# Tuning the density of La2ScAlO6 (P4/mmm) by pressure

The question is at which pressure the density of La2ScAlO6 (P4/mmm) comes to 6.277 g/cm³ to within 0.030 g/cm³. It is answered by calculations with PET-OMAD-S in UPET 0.3.1. Only the settings 0, 5, 10 and 20 GPa are available for the calculations.

At 20 GPa the first result is 6.725 g/cm³. At this stage the result is too high, and pressure raises the density. Setting 10 GPa is therefore run next. It gives 6.443 g/cm³. Estimate (straight line through the last two runs): about 4.1 GPa. Next run at 5 GPa, nearest available. Result: 6.264 g/cm³. This is within the tolerance, and the search ends.